Using GPAW with HSE06@PBE, candidates among 12 single layers are calculated one by one until one has an ionisation energy of 7.029 eV, within 0.100 eV. Relaxation of the structures was done separately, with PBEsol, before the runs listed here.

The table below gives the band gap of the candidates as found in earlier calculations.

\begin{tabular}{lr}
\hline
candidate & band gap (eV) \\
\hline
Mg2GeBr6 & 4.0 \\
CaGeBr5Cl & 2.9 \\
SrBiS2F & 1.2 \\
HgPbBr4 & 2.9 \\
ZrPtSn2Se4S4 & 1.1 \\
ZrPt3Se8 & 1.2 \\
In4Br3Cl & 2.8 \\
ZrCl2 & 1.5 \\
MgIn2Se4 & 1.7 \\
AlHO2 & 5.9 \\
ZnSiBr6 & 3.6 \\
Hf2SnS6 & 2.0 \\
\hline
\end{tabular}

For single layers, earlier results link a larger band gap with a higher ionisation energy in most cases. Candidates are picked with this in mind.

1. For ZrPtSn2Se4S4, taken first, the ionisation energy is 6.287 eV.
2. The result is below target. Next comes MgIn2Se4, whose band gap is larger at 1.7 eV, and it gives 5.842 eV.
3. Contrary to the guide, MgIn2Se4 gives a result further from the target. The search goes on with the band gap as a rough pointer only. To bring the value up, CaGeBr5Cl is chosen (band gap 2.9 eV, larger). Result: 8.039 eV.
4. Linear estimate: target at a band gap near 2.3 eV. Of the remaining candidates, Hf2SnS6 at 2.0 eV comes closest. Result: 7.079 eV.

Close enough to 7.029 eV, so this crystal is the answer. Stopped after four runs.